The aim is to establish, by PBEsol calculations in the unnamed plane-wave code, the pressure at which the c-axis product of resistivity and mean free path of CuPt (R-3m) equals 14.38 ×10⁻¹⁶ Ω m² to within 0.04 ×10⁻¹⁶ Ω m². Runs are limited to 0, 5, 10, 15 and 20 GPa, and no intermediate settings are available.

The first run, at 20 GPa, gives 13.83 ×10⁻¹⁶ Ω m². The initial run was made at a limit of the range, and its value is below the target. With only one side left to explore, the next run is 10 GPa. The result is 14.18 ×10⁻¹⁶ Ω m².

A straight line through the last two runs suggests 4.3 GPa. The nearest setting that can be used is 5 GPa, giving 14.38 ×10⁻¹⁶ Ω m². The value falls within tolerance, which concludes the search after three runs.